# The band gap of crystals of space group P6_3mc: a targeted search

We look for a crystal among 8 crystals of space group P6_3mc whose band gap is 0.5 eV, to within 0.1 eV. Each candidate is calculated separately with rVV10, using the unnamed plane-wave code. For every candidate, the mean atomic mass is known beforehand. It is given in the following table.

| candidate | mean atomic mass (u) |
|---|---|
| PbO | 111.60 |
| BiTeCl | 124.01 |
| NiS2 | 40.94 |
| BiTeF | 118.53 |
| ZrTeSe | 99.27 |
| ZnPbS2 | 84.17 |
| TiSeS | 52.97 |
| ZrSeS | 67.42 |

Earlier results for crystals of space group P6_3mc show that those with a higher mean atomic mass mostly have a larger band gap. This guides the choice of the next candidate. Run 1: TiSeS, which gives 0.0 eV. We are below the target and go to a higher mean atomic mass: the calculation for ZnPbS2, with a mean atomic mass of 84.17 u, yields 0.8 eV. A straight line through the last two results puts the target at a mean atomic mass of about 72.47 u. Of the remaining candidates, ZrSeS (67.42 u) comes nearest. It gives 0.7 eV. Here the search is closed with a negative result. The wanted crystal, aimed at 0.5 eV, should have a mean atomic mass from 52.97 u to 67.42 u, judging by the guiding rule and the data at hand. No untried candidate has a mean atomic mass there. Of all three runs, the one closest to the goal gave 0.7 eV for ZrSeS.